Objective: find the pressure at which the mean nearest-neighbour distance of AlBiS3 (R3c) reaches 2.433 Å within 0.001 Å. Each run is an LDA calculation in GPAW. Runs are available only at the following settings: 0, 0.5, 1 and 1.5 GPa.

Run 1, at 0.5 GPa: 2.436 Å. The current result is too high. It is known that pressure usually brings the atoms closer together. Accordingly, 1 GPa is chosen next. Result: 2.433 Å. This is within the tolerance, and the search ends.